We want to find the biaxial strain in the (0001) plane at which the density of Hg3TeSeS (P3m1) comes to 7.34 g/cm³, to within 0.01 g/cm³, and use PBE calculations in GPAW 26.7.0 for this purpose. Runs exist for -0.8, 0, +0.8 and +1.6 % and for no other settings, so the question has to be answered on this grid.

Our first run is at 0 %. It gives 7.41 g/cm³. As stretching a crystal usually lowers its density, and the present value is too high, the search moves towards +1.6 %. With this setting we obtain 7.26 g/cm³. The linear estimate from the last two runs is about +0.75 %. The nearest available setting is +0.8 %, and there the value is 7.34 g/cm³. With this value inside the tolerance, the search is complete after three runs.